The task: find one of 13 crystals of space group Cm whose maximum zone-centre phonon frequency without LO shift is 320 cm⁻¹, within 20 cm⁻¹. We calculate candidates one by one with PET-MAD-S 1.6 in UPET 0.3.1.

Earlier work gives us the bulk modulus for all candidates. The table collects them.

```
candidate     bulk modulus (GPa)
Al2Ga3InN6                187.13
ZnGaAgSe3                  55.37
Ga2InAsN2                 118.26
Mg2Zn3Te4S                 45.38
Li4Cu3Au3Ge2               77.61
Al4As3P                    70.40
Ge4Sn4Te7Se                25.78
TaNb5Sb6                  114.50
Al5SbAs3P3                 64.44
Si4GeC5                   200.81
In3SbAsP                   53.71
TaNb5Bi6                  122.73
Zr3HfC2N2                 221.81
```

Among crystals of space group Cm, a higher bulk modulus mostly goes with a higher maximum zone-centre phonon frequency without LO shift, as earlier results show. This guides our next pick. First we calculate Ge4Sn4Te7Se. We get 174 cm⁻¹. This is too low. So we pick a crystal with a higher bulk modulus: Al4As3P, with 70.40 GPa. It gives 407 cm⁻¹. The last two results give a linear estimate: a bulk modulus of about 53.74 GPa. We take In3SbAsP, at 53.71 GPa, as the nearest remaining candidate. It gives 303 cm⁻¹. That matches the target of 320 cm⁻¹, and we stop here after three runs.